## Searching among crystals that contain phosphorus for a given volume per atom

The problem is to find which of 14 crystals that contain phosphorus has a volume per atom of 13.59 Å³, within 0.60 Å³. The volume per atom is calculated with PBEsol in VASP, for one candidate at a time.

We have at our disposal the mean atomic mass of each candidate, listed in the table below.

| candidate | structure | mean atomic mass (u) |
|---|---|---|
| HfP | P6_3/mmc | 105 |
| Zr3Sn3P5N3 | P-6 | 59 |
| Au4Pb2SbAsP2 | Cm | 146 |
| ZnPbSbP | Pmm2 | 106 |
| AlB3P2N2 | P3m1 | 19 |
| HfTiPC | P4/mmm | 67 |
| BaMnAsP | I4/mmm | 75 |
| MgAuP | P4/nmm | 84 |
| Pt2Sb2PCl | P2_1 | 117 |
| Zr4AsP7 | Pm | 55 |
| CsPH2O4 | P2_1/m | 29 |
| Al5AsP4 | Cm | 33 |
| LiLaSnP2 | Pmmm | 65 |
| Pb3SbP | P2 | 155 |

Since earlier results for crystals that contain phosphorus show that a higher mean atomic mass mostly accompanies a larger volume per atom, we let the mean atomic mass guide the choice. The first candidate is Au4Pb2SbAsP2. Its volume per atom comes out as 23.74 Å³. This is too high, so a crystal with a lower mean atomic mass is taken next: HfTiPC, with a mean atomic mass of 67 u. It gives 13.98 Å³. This crystal is therefore the one sought, and the search ends here.